We want the biaxial strain in its plane at which WSeS (single layer) has a minimum direct gap of 1.820 eV. A deviation of up to 0.020 eV is acceptable. The calculations use PBEsol in GPAW 26.7.0. The calculations are limited to the settings -1.5, -0.75, 0, +0.75 and +1.5 %.

The first run is at -0.75 %. It gives 1.944 eV. The result is above the target. To learn which way the value moves, we run at -1.5 %. This gives 2.059 eV. A straight line through the last two runs reaches the target at about +0.06 %. The nearest available setting is 0 %. It gives 1.834 eV. This is within the tolerance. The search ends here.